## A target Fermi velocity among crystals that contain lead

A Fermi velocity of 5.98 ×10⁵ m/s, within 0.20 ×10⁵ m/s, is the target for a search among 11 crystals that contain lead. Each candidate is calculated in turn with PBE in GPAW 26.7.0. For each candidate, the mean nearest-neighbour distance has been obtained in earlier calculations. The values are as follows.

```
candidate  structure  mean nearest-neighbour distance (Å)
GePb2C          P3m1                                2.448
MoSnPbC         P3m1                                2.266
SnPbSbP          R3m                                2.776
Zn2PbSb           Pm                                2.802
PbTe         WC type                                3.311
PbBi       CsCl type                                3.459
SnPbBiSb         R3m                                3.189
GeSnPb2          R3m                                2.827
Ge3Pb            R3m                                2.573
Li3Pb          Fm-3m                                2.901
Li2CdPb      Heusler                                2.969
```

For crystals that contain lead, earlier results indicate that the Fermi velocity is mostly higher where the mean nearest-neighbour distance is larger. Candidates are chosen accordingly.

The first candidate is SnPbSbP, with a calculated Fermi velocity of 7.09 ×10⁵ m/s.

With the result too high, Ge3Pb is calculated next, as its mean nearest-neighbour distance of 2.573 Å is smaller. The value obtained is 6.13 ×10⁵ m/s.

This result is close enough to 5.98 ×10⁵ m/s, and the crystal is taken as the one sought. In total, two runs were made.